This search fixes the biaxial strain in the (001) plane for which TiSi2O6 (C2) reaches an in-plane stress of 1.06 GPa, give or take 0.10 GPa. Calculations: RPBE, SIESTA 5.4.2. We can run the calculations only at -1.5, -0.75, +0.75 and +1.5 %.

At −1.5 % the calculation returns −1.01 GPa. We know that more stretching needs more tensile stress. With the value too low, the next setting is −0.75 %, and it returns −0.52 GPa. Drawing a straight line through the last two points puts the target near +1.67 %. At +1.5 %, the nearest option, we obtain 0.99 GPa. That lies close enough to 1.06 GPa, and the search ends after three runs.